There are 9 crystals of the WC type to choose from, and the goal is a density of 11.01 g/cm³ within 0.30 g/cm³. Candidates are calculated in turn with rSCAN in GPAW 26.7.0.

The table below gives the known mean atomic mass of each candidate.

```
candidate  mean atomic mass (u)
NbAs                      83.91
NbP                       61.94
WN                        98.92
AlRu                      64.03
PbBi                     208.09
ZrHf                     134.86
TaAs                     127.94
SiC                       20.05
TaN                       97.48
```

The choice follows a trend seen in earlier results for crystals of the WC type: those with a higher mean atomic mass mostly have a higher density as well. The search begins with ZrHf, which gives 9.80 g/cm³. Too low. The next candidate is PbBi, whose mean atomic mass is higher at 208.09 u, and it gives 11.01 g/cm³. With this result inside the tolerance, the search is complete after two runs.